Among 10 crystals of three elements, one with a minimum direct gap of 1.591 eV, within 0.100 eV, is sought. Candidates are calculated one at a time with PBEsol in VASP 6.6.1. For each candidate the formation energy is known from earlier calculations and appears in the following table.

| candidate | structure | formation energy (eV/atom) |
|---|---|---|
| ScBiO3 | Pnma | -2.460 |
| In2BiSe4 | P4/nnc | -0.449 |
| NaCdF3 | cubic perovskite | -2.226 |
| Ga5As3N2 | C2 | -0.275 |
| HfTi3O8 | Immm | -3.250 |
| TaIrSn | half-Heusler | -0.525 |
| TiSiO4 | Ima2 | -2.942 |
| GaB2Sb3 | Cc | 0.293 |
| Ca2GeO4 | P2_1/c | -2.643 |
| Al2CdS4 | spinel | -1.004 |

The choice is guided by earlier results for crystals of three elements, in which the minimum direct gap is mostly smaller where the formation energy is higher.

First, Ca2GeO4 is calculated, giving 3.968 eV.

Since the result lies above the target, the next candidate should have a higher formation energy. The choice is In2BiSe4 (-0.449 eV/atom), giving 1.635 eV.

This is the crystal in question, and no further candidates need be examined.